**Finding the right thickness of a film with (11-20) faces for a target electron affinity of AlN (wurtzite)**

At what thickness of a film with (11-20) faces is the electron affinity of AlN (wurtzite) equal to 3.14 eV, within 0.03 eV? We settle this with SCAN calculations in VASP. The crystal structures had been relaxed beforehand, using PBE. In this set of calculations, runs are possible at 4.7, 6.3, 7.8 and 9.4 Å and nowhere in between.

A first run at 6.3 Å comes out at 2.85 eV. The value is too low, and one run alone does not show the direction, so we add a run at 4.7 Å. Result: 3.15 eV. That is within the tolerance, so the search ends here after two runs.